**Locating the biaxial strain in the (0001) plane that yields a desired minimum direct gap for Si3Ge3N8 (P-6)**

At which biaxial strain in the (0001) plane does the minimum direct gap of Si3Ge3N8 (P-6) reach 3.341 eV, within 0.003 eV? We answer this with PBEsol calculations in GPAW 26.7.0. The accessible settings are restricted to -3, -2, -1 and 0 %.

We start at -1 % and obtain 3.242 eV. With the result below the target and only one point available, a run at -3 % tests the direction. It returns 3.341 eV. The search is complete after two runs, since this value matches the target within the tolerance.